Finding the pressure at which SnO2 (rutile) reaches a target volume per atom

At which pressure does the volume per atom of SnO2 (rutile) reach 11.46 Å³, within 0.03 Å³? I answer this with PET-MAD-S 1.6 calculations in UPET 0.3.1. Available settings: 0, 4, 8 and 12 GPa. Calculations at other settings are not possible.

Run one, at 8 GPa: 11.65 Å³.

The value so far is too high. Since pressure lowers the volume per atom, I moved to 12 GPa, which gives 11.46 Å³. This meets the target within the tolerance, which ends the search after two runs.